The pressure at which PbTe (rock salt) reaches a set density

The density of PbTe (rock salt) depends on the pressure. The aim is a value of 8.308 g/cm³, within 0.020 g/cm³. The runs use r2SCAN in VASP. Calculations are available only at 0, 0.5, 1 and 2 GPa.

The starting point is 0 GPa. There the value is 7.964 g/cm³.

A result that is too low calls for a change of setting. The change is chosen because pressure raises the density. 1 GPa is taken next. It yields 8.146 g/cm³.

A linear estimate gives about 1.89 GPa. The run is made at 2 GPa, as close as the settings allow. The result is 8.315 g/cm³.

This value is close enough to the target. The search is complete.

The table below lists all runs described above, in the order in which they were made.

```
pressure (GPa)  density (g/cm³)
0                         7.964
1                         8.146
2                         8.315
```